It was to be found at which biaxial strain in the (0001) plane the mean nearest-neighbour distance of K4NaCl5 (R-3m) comes to 3.128 Å, within 0.002 Å. For this, calculations were run with MACE-MPA-0 in MACE. Calculations are restricted to the settings -1.2, 0, +1.2 and +2.4 %, and no others can be run.

The first run, at 0 %, gave 3.113 Å. It is known that stretching a crystal usually moves its atoms apart. With the current value too low, the search was therefore moved to +1.2 %, where 3.127 Å was found. The target of 3.128 Å is met within the tolerance, so no further runs were needed.